## Te (P3_121): share of Te replaced by Se required for a given entropy at 298 K

At which share of Te replaced by Se does the entropy at 298 K of Te (P3_121) come to 40.73 J/(K·mol of atoms), within 0.40 J/(K·mol of atoms)? This is determined by calculations with PBEsol in VASP 6.6.1. Calculations are restricted to the settings 0, 16.7, 50, 83.3 and 100 %.

The first run, at 0 %, gives 48.76 J/(K·mol of atoms). Setting 16.7 % was chosen next. The first run, at the end of the available range, had given a value above the target, which leaves only settings on one side. The run with 16.7 % gives 47.69 J/(K·mol of atoms). Correct direction, insufficient step. Continuing to 83.3 % gives 42.33 J/(K·mol of atoms). Not far enough yet. At 100 %, further along, the value is 40.67 J/(K·mol of atoms). The search ends here, since the result is close enough to the target. Total: four runs. Interpolation gives approximately 99.4 % for an exact value of 40.73 J/(K·mol of atoms).